## A crystal with the chosen density among crystals of space group P-6m2

This entry searches 12 crystals of space group P-6m2 for one with a density of 3.47 g/cm³, allowing 0.40 g/cm³. I calculate candidates in turn with PBEsol, using VASP. Each candidate's mean atomic mass is already available and appears in the table below.

| candidate | mean atomic mass (u) |
|---|---|
| CaAlGe | 46.56 |
| DyFePt4 | 166.44 |
| AlW6SiC4 | 100.51 |
| MgCuSe2 | 61.45 |
| YMg | 56.61 |
| NaMg14Ta | 34.01 |
| In3IBr2 | 105.19 |
| LaLuO3 | 72.38 |
| Nb2AlN3 | 42.47 |
| MgGa2C2 | 37.55 |
| TaNbIn2Se4 | 102.42 |
| Co6NiAg | 65.02 |

Among crystals of space group P-6m2, the mean atomic mass and the density have mostly risen together in earlier results: where the mean atomic mass is higher, the density is usually higher. The search uses this as a guide.

Starting with DyFePt4, the density is 16.06 g/cm³. The result is above the target. I turn to a crystal with a lower mean atomic mass, YMg (56.61 u), which gives 3.44 g/cm³. The search is complete after two runs, since this crystal is the one that was looked for.